Density across crystals of space group R-3m: search for a target value

Which of 11 crystals of space group R-3m has a density of 15.2 g/cm³, within 0.3 g/cm³? The density is calculated with SevenNet-l3i5 in SevenNet 0.13.0, one candidate at a time. Each candidate's mean atomic mass is known in advance and listed below.

| candidate | mean atomic mass (u) |
|---|---|
| NiRu | 79.88 |
| CuRhO2 | 49.61 |
| InCuO2 | 52.59 |
| Cu4Pt | 89.85 |
| CoRuSi4 | 45.39 |
| SiC | 20.05 |
| AuPd | 151.69 |
| Mn2GaAg4Si | 79.90 |
| Hf2Ti6C5 | 54.17 |
| Li4NbZn3O8 | 27.80 |
| Li4Cd2SnPb | 72.31 |

Earlier results for crystals of space group R-3m show that those with a higher mean atomic mass mostly have a higher density. This guides the choice. A first calculation, for CoRuSi4, returns 5.4 g/cm³. Since the result falls short of the target, AuPd follows, with a higher mean atomic mass of 151.69 u, and yields 15.0 g/cm³. That matches the target of 15.2 g/cm³, so this is the crystal the search was looking for. Total: two runs.